Search among crystals of space group Pmm2 that contain oxygen for a given band gap

The target was a band gap of 3.955 eV, within 0.100 eV, among 10 crystals of space group Pmm2 that contain oxygen. Each candidate was calculated separately with SCAN in GPAW 26.7.0. The geometries used here came from an earlier relaxation with PBEsol. The table below gave the known mean atomic mass of each candidate.

\begin{tabular}{lr}
\hline
candidate & mean atomic mass (u) \\
\hline
Na2CdSiO4 & 31 \\
BaTi2PbO6 & 54 \\
NaLiCdSiO4 & 29 \\
RbLiTa2O6 & 55 \\
Zr2HfNbO8 & 48 \\
BaZr2PbO6 & 62 \\
Li2CdSiO4 & 27 \\
BaHf2PbO6 & 80 \\
TiSnPb2O6 & 68 \\
BaSrHfTiO6 & 55 \\
\hline
\end{tabular}

Since earlier results for crystals of space group Pmm2 that contain oxygen had mostly paired a higher mean atomic mass with a larger band gap, this relation was used to pick the next candidate.

The search started with Na2CdSiO4, for which the result was 1.163 eV. The value lay below the target. TiSnPb2O6, with a higher mean atomic mass of 68 u, was calculated next and gave 2.686 eV. The result fell short of the target, and BaHf2PbO6, whose mean atomic mass was 80 u, was chosen for its higher mean atomic mass. It gave 3.944 eV. The result matched the target of 3.955 eV within the tolerance, so this crystal was the one sought.